Of 11 crystals that contain aluminium, one is sought whose effective electron mass comes to 0.23 mₑ, within 0.01 mₑ. Each candidate is calculated in turn with PBEsol+D3 in GPAW 26.7.0. All structures come from an earlier relaxation with PBE.

The table gives the minimum direct gap of the candidates, known from earlier calculations.

| candidate | structure | minimum direct gap (eV) |
|---|---|---|
| AlIn2N3 | I-4m2 | 0.4 |
| AlIn2P3 | I-4m2 | 1.1 |
| GaAlN2 | P3m1 | 2.6 |
| GaAlAs2 | P-4m2 | 0.8 |
| Al2InN3 | P-3m1 | 2.6 |
| Al4SbAs3 | Cm | 0.9 |
| Zn2Al2GaInO8 | Pm | 1.7 |
| AlGa2As2P | Imm2 | 0.9 |
| Al2TeO6 | Cmmm | 0.4 |
| AlGaInN3 | Cm | 1.2 |
| Mg2Al3GaO8 | C2/m | 3.7 |

The search is guided by a trend seen in earlier results for crystals that contain aluminium: where the minimum direct gap is larger, the effective electron mass is mostly larger as well.

First comes GaAlAs2. Its effective electron mass is 0.06 mₑ.

To raise the result, a crystal with a larger minimum direct gap is taken: GaAlN2 (2.6 eV). Its result is 0.23 mₑ.

Its result meets the target of 0.23 mₑ within the tolerance, and the search among the crystals ends.